Among 13 films that contain sulfur, which one has an electron affinity of 3.18 eV, to within 0.10 eV? Candidates are calculated one after the other with HSE06@PBE in GPAW. All calculations were performed on structures that had been relaxed beforehand with PBEsol.

The band gap of each candidate is known from earlier calculations and is listed below.

```
candidate         crystal structure                   film  band gap (eV)
Li3AuS2(010)                   Ibam                  5.6 Å           3.11
Na2CdSnS4(001)                I-42m                 13.1 Å           1.59
PbS(110)                  rock salt                  8.3 Å           1.93
Zn3HgS4(11-20)                 P3m1                  5.8 Å           3.18
Hf3Sn3S10O2(110)                  –  8 Å, O at the surface           1.67
Sn2SeS(100)                  Pmn2_1                  6.2 Å           1.07
K3S2Cl3O7(010)                    –  8 Å, S at the surface           4.72
Te8S(100)                        C2                  3.7 Å           1.65
Zn4TeSe2S(11-20)               P3m1                 10.0 Å           2.54
MgZnCd2S4(11-20)               P3m1                  4.0 Å           3.82
MgS(001)                  rock salt                  7.8 Å           3.87
CdSO4(100)                   Pmn2_1                  9.8 Å           4.86
SnSO(001)                     P2_13                 11.5 Å           1.98
```

Earlier results for films that contain sulfur show that those with a larger band gap mostly have a smaller electron affinity. This relation is used to guide the choice of candidates.

Starting with Zn3HgS4(11-20), the result obtained is 3.58 eV. As the result is too high, a candidate with a larger band gap is taken next. For MgZnCd2S4(11-20) (3.82 eV), the calculation gives 3.25 eV. The value agrees with the target of 3.18 eV within the tolerance, so this crystal is the one being looked for.